Band gap across crystals that contain magnesium: locating a wanted value

The task is to find which of 12 crystals that contain magnesium has a band gap of 0.876 eV, within 0.100 eV. The band gap is calculated for one candidate at a time with r2SCAN in the unnamed plane-wave code. We start from the formation energy of the candidates, taken from earlier calculations and collected in the table below.

<table>
<tr><th>candidate</th><th>structure</th><th>formation energy (eV/atom)</th></tr>
<tr><td>MgZnTe2</td><td>Pmc2_1</td><td>-0.79</td></tr>
<tr><td>Mg2ZnSn2</td><td>P2/c</td><td>0.06</td></tr>
<tr><td>BaMgSO</td><td>Cmcm</td><td>-2.49</td></tr>
<tr><td>Ca3MgC4N8</td><td>R-3m</td><td>-0.96</td></tr>
<tr><td>MgVPO6</td><td>Cm</td><td>-2.50</td></tr>
<tr><td>MgCd2Hg3S6</td><td>Cm</td><td>-0.66</td></tr>
<tr><td>Mg3ZnC4N8</td><td>R-3m</td><td>-0.62</td></tr>
<tr><td>Mg2AlAgTe4</td><td>I-42m</td><td>-0.75</td></tr>
<tr><td>Mg3ZnSe4</td><td>Cmmm</td><td>-1.21</td></tr>
<tr><td>MgHg4S5</td><td>I-4m2</td><td>-0.51</td></tr>
<tr><td>Mg2ZnCdTe4</td><td>Pm</td><td>-0.80</td></tr>
<tr><td>CaMg2</td><td>P6_3/mmc</td><td>-0.13</td></tr>
</table>

For crystals that contain magnesium, earlier results suggest that the band gap is mostly smaller when the formation energy is higher. The choice of candidates follows this trend.

We start with BaMgSO, which gives 3.022 eV. The target lies below this result, so the search continues with Mg3ZnSe4, which has a higher formation energy of -1.21 eV/atom. It yields 0.924 eV. This crystal therefore meets the target of 0.876 eV, and the search is complete after two runs.